# Selecting a crystal by basal-plane lattice thermal conductivity at 300 K from a set of crystals that contain gallium

In this exercise we search among 9 crystals that contain gallium for one whose basal-plane lattice thermal conductivity at 300 K is 13.6 W/(m K) within 0.5 W/(m K). Each candidate is calculated in turn with PBEsol in the unnamed code. Earlier calculations give the transverse speed of sound of each candidate, as listed in the table below.

| candidate | transverse speed of sound (km/s) |
|---|---|
| GaIn6Sb7 (R3m) | 1.943 |
| Ga2O3 (R-3c) | 3.866 |
| Ga7Sb2As2P3 (R3m) | 2.864 |
| AlGaInSb3 (P3m1) | 2.216 |
| Ga4SbAs2P (R3m) | 2.727 |
| Al4GaN5 (R-3m) | 6.535 |
| AlGa2SbAs2 (P3m1) | 2.648 |
| AlGa2InSb4 (P3m1) | 2.173 |
| Ga3In2Sb5 (R3m) | 2.099 |

Earlier results give a useful hint here. For crystals that contain gallium, a higher transverse speed of sound mostly goes together with a higher basal-plane lattice thermal conductivity at 300 K, so we can use the transverse speed of sound of each candidate to guide the choice.

For Ga4SbAs2P, our first candidate, the result is 21.5 W/(m K). The value lies above the target, so the next candidate should have a lower transverse speed of sound. We take GaIn6Sb7, with 1.943 km/s, and obtain 9.0 W/(m K). The straight line through the two latest results meets the target at a transverse speed of sound of about 2.232 km/s. Among the remaining crystals AlGaInSb3, with 2.216 km/s, is closest, and its result is 13.3 W/(m K). With this result the search ends, since the crystal matches the target of 13.6 W/(m K).